Target: a density of 4.909 g/cm³ (within 0.010 g/cm³) for Si3Ge3N8 (R3). The biaxial strain in the (0001) plane is varied and each setting is calculated with PBEsol in GPAW 26.7.0. Calculations are available only at -3.6, -2.4, -1.2 and 0 %.

A first calculation at -1.2 % yields 4.742 g/cm³.

So far the value is too low. It is known that stretching a crystal usually lowers its density. Accordingly -2.4 % is tried next and yields 4.827 g/cm³.

By linear estimate from the last two runs, the target lies near -3.6 %. The run at -3.6 %, the closest setting available, gives 4.913 g/cm³.

This value is close enough to 4.909 g/cm³, so no further runs are needed. Total: three runs.